Pressure as a control parameter for the lattice parameter a of In8WSe6S (P3m1)

This section determines which pressure brings the lattice parameter a of In8WSe6S (P3m1) to 4.006 Å within 0.003 Å, using rVV10 in the unnamed code. Calculations are available only at 0, 0.5, 1 and 1.5 GPa.

The first run, at 0 GPa, gives 4.058 Å. So far the value is too high. It is known that pressure usually shortens the lattice parameters. The next run accordingly used 1 GPa and obtained 4.023 Å. A straight line through the last two runs reaches the target at about 1.49 GPa. The nearest available setting is 1.5 GPa, which gives 4.006 Å. The value falls within the tolerance, which ends the search after three runs.